The question is this. Which of 10 crystals that contain lithium has a volume per atom of 10.166 Å³, within 0.600 Å³? The volume per atom is calculated for one candidate at a time, with PBE+D3(BJ) in CP2K 2026.2.

Each candidate is listed with its mean atomic mass, which is known beforehand.

```
candidate             mean atomic mass (u)
NaLiCl2 (R-3m)                       25.21
LiBSe2 (P3m1)                        43.92
Li3PSe3S (Cm)                        40.10
LiAlPbAs2 (Pmmm)                     78.19
LiBiBr4 (C2/m)                       89.26
LiGeNO (Pca2_1)                      27.39
LiSnNO (Pca2_1)                      38.91
LiSiNO (Pca2_1)                      16.26
Na3LiCl4 (Pm-3m)                     27.21
LiAgO (half-Heusler)                 43.60
```

We draw on earlier results for crystals that contain lithium. In these, a higher mean atomic mass usually comes with a larger volume per atom. The search is guided accordingly.

1. First, Na3LiCl4 is calculated. Its volume per atom is 20.485 Å³.
2. This is too high. The next candidate should have a lower mean atomic mass. We take LiSiNO, with a mean atomic mass of 16.26 u. It gives 9.751 Å³.

With this result the target is met. The search ends here.